### Pressure required for a given volume per atom of SrS (rock salt)

For SrS (rock salt), the pressure is sought at which the volume per atom equals 24.728 Å³ within 0.200 Å³. All runs use PBE in GPAW 26.7.0. The data cover the settings 0, 2, 4, 6 and 8 GPa and no others.

The first run, at 2 GPa, gives 26.843 Å³. The value so far is too high. Since pressure lowers the volume per atom, the next setting is 6 GPa, on the side this points to. It gives 25.238 Å³. On a straight line through the previous two results the target falls at about 7.3 GPa. Running at 8 GPa, the nearest setting, gives 24.591 Å³. That result meets the target of 24.728 Å³ within the tolerance, so no further runs are needed.